Matching a wanted lattice parameter a within crystals of space group P-4m2 that contain nitrogen

Candidates: 11 crystals of space group P-4m2 that contain nitrogen. Target lattice parameter a: 3.3123 Å, within 0.0400 Å. Method: LDA in GPAW 26.7.0, one candidate at a time.

Below, each candidate appears with its known mean atomic mass.

| candidate | mean atomic mass (u) |
|---|---|
| Al3BP2N2 | 22.7 |
| In2AsN | 79.6 |
| In2SbN | 91.4 |
| AlBN2 | 16.5 |
| ScGaN2 | 35.7 |
| RbInCuN2 | 58.4 |
| Ga2PN | 46.1 |
| In2PN | 68.7 |
| GaBN2 | 27.1 |
| Cu2NF | 40.0 |
| RbScCuN2 | 44.4 |

For crystals of space group P-4m2 that contain nitrogen, mean atomic mass and lattice parameter a tend to rise together. Earlier results show a higher mean atomic mass mostly paired with a larger lattice parameter a. This steers the choice.

The opening candidate, Ga2PN, yields 3.5231 Å. The value lies above the target. A candidate with a lower mean atomic mass is needed. ScGaN2, at 35.7 u, gives 3.2962 Å. This is the crystal sought. The search ends.